### Which of the crystals of space group P3m1 that contain silver meets a set formation energy

Which of 10 crystals of space group P3m1 that contain silver has a formation energy of −0.0548 eV/atom, within 0.0050 eV/atom? To answer this, PBE calculations in the unnamed code were run for one candidate at a time.

The volume per atom of each candidate was known from earlier calculations and is listed below.

```
candidate     volume per atom (Å³)
Al7Co4Ag3                     14.5
GaInAg9Bi                     19.3
InAg9GeBi                     19.4
InAg9AuBi                     19.3
InAg9BiSb                     20.0
InAg9SnBi                     19.9
In2AgAu6Pd                    20.7
GaInCuAgO4                    13.3
TiAlAg                        16.9
Ag2Au4Pd3Sb3                  22.9
```

Earlier results for crystals of space group P3m1 that contain silver showed that those with a larger volume per atom mostly had a higher formation energy. This trend guided the choice of candidates. For InAg9AuBi, the first candidate, the result was −0.0021 eV/atom. The result lay above the target. The next candidate, TiAlAg, had a smaller volume per atom (16.9 Å³) and gave −0.0580 eV/atom. The match was found here, after two runs.